We seek the pressure at which Ni3PdSiGe (Pmma) attains a volume per atom of 12.039 Å³ to within 0.020 Å³, determining it through r2SCAN calculations in VASP. Only the settings 0, 1.5, 3, 4.5 and 6 GPa are accessible to the calculations, which restricts the comparison to these points.

The opening run is made at 0 GPa and returns 12.235 Å³.

The result so far was too high, and since pressure lowers the volume per atom, the next run used 3 GPa, which gave 12.048 Å³.

As this result falls within the tolerance around the target of 12.039 Å³, the search stopped at this point.